Which of 12 crystals of two elements has a band gap of 2.106 eV, within 0.100 eV? The band gap is calculated with PBE+D2 in ABINIT, one candidate at a time.

Earlier calculations give the following values of mean nearest-neighbour distance for the candidates.

| candidate | mean nearest-neighbour distance (Å) |
|---|---|
| MgO (rock salt) | 2.099 |
| MoTe2 (R3m) | 2.735 |
| BeTe (wurtzite) | 2.431 |
| Rb2S (antifluorite) | 3.330 |
| InSe (P6_3/mmc) | 2.640 |
| CaS (rock salt) | 2.840 |
| BeSe (wurtzite) | 2.227 |
| ZrCl4 (P2/c) | 2.402 |
| Rb2Se (antifluorite) | 3.456 |
| BeS (wurtzite) | 2.098 |
| Rb2Te (antifluorite) | 3.656 |
| InTe (P6_3/mmc) | 2.812 |

For crystals of two elements, earlier results suggest that a larger mean nearest-neighbour distance usually comes with a smaller band gap, so the choice follows that trend.

The first candidate is MgO. Its band gap comes out as 4.869 eV. The result is above the target. The next candidate should have a larger mean nearest-neighbour distance, and Rb2Se (mean nearest-neighbour distance 3.456 Å) gives 1.877 eV. The last two points, taken on a straight line, give about 3.352 Å as the mean nearest-neighbour distance for the target. The nearest remaining crystal is Rb2S, at 3.330 Å, and it yields 2.080 eV. Since this value is within the tolerance of the target, the crystal is the one sought, found after three runs.